**Finding a target density of states near the Fermi level among crystals that contain indium**

Among 8 crystals that contain indium, one with a density of states near the Fermi level of 0.38 states/eV per atom (tolerance 0.03 states/eV per atom) is wanted. Candidates are calculated singly with MS-B86bl in VASP. For each candidate, the volume per atom is already known from previous calculations:

```
candidate,volume per atom (Å³)
Ga2InBi2As (I-4m2),31.162
In4Bi3Sb (I4mm),29.779
ZrInNi4 (F-43m),13.462
InAs (NiAs type),23.432
AlIn3Sb3N (P3m1),28.889
Zr3In (I4/mmm),22.442
In2Cu (I4/mcm),19.537
InAs (rock salt),23.111
```

Earlier results for crystals that contain indium show that those with a larger volume per atom mostly have a lower density of states near the Fermi level. This guides the choice of the next candidate.

The search begins with Zr3In, whose density of states near the Fermi level is 0.91 states/eV per atom.

Above the target, so the search turns to a larger volume per atom. Ga2InBi2As, at 31.162 Å³, yields 0.12 states/eV per atom.

A straight line through the last two results puts the target at a volume per atom of about 28.292 Å³. Of the remaining candidates, AlIn3Sb3N comes nearest (28.889 Å³) and gives 0.17 states/eV per atom.

The result is below the target. We move to a smaller volume per atom and try InAs (NiAs type) (23.432 Å³), which gives 0.39 states/eV per atom.

This crystal meets the target of 0.38 states/eV per atom within tolerance, so the search stops.